The task is to find the share of Br replaced by I at which the lattice parameter a of ZnSnBr6 (single layer) reaches 6.8566 Å, within 0.0300 Å. This is determined by calculations with PET-OMAD-S in UPET. Runs are limited to 0, 33.3, 66.7, 83.3 and 100 %.

The search starts at 66.7 %, with a result of 6.9097 Å. As the value is too high and one run gives no direction, a second calculation is performed at 33.3 %, with the result 6.7692 Å. The target of 6.8566 Å falls between the results for 33.3 % and 66.7 %, which are neighbouring settings, but neither result is within the tolerance. No available setting meets the target. The nearest result is 6.9097 Å, from 66.7 %. A straight line between the two results gives 6.8566 Å at about 54 %.